Density of Al3GaIn2N6 (P31m) as a function of share of N replaced by P

The task is to determine the share of N replaced by P that brings the density of Al3GaIn2N6 (P31m) to 3.7 g/cm³, allowing a deviation of 0.1 g/cm³. Each run is a PBE calculation in VASP. Consider only 0, 33.3, 50, 83.3 and 100 %, since runs at any other setting are not possible here.

Start with 0 %. The result is 5.1 g/cm³. At the outermost setting the value is too high. The remaining candidates all lie on one side, and the next is 33.3 %. This run gives 4.5 g/cm³. A straight line through the last two runs reaches the target at about 78 %. The nearest available setting is 83.3 %, which gives 3.7 g/cm³. The tolerance is satisfied, and the search is complete.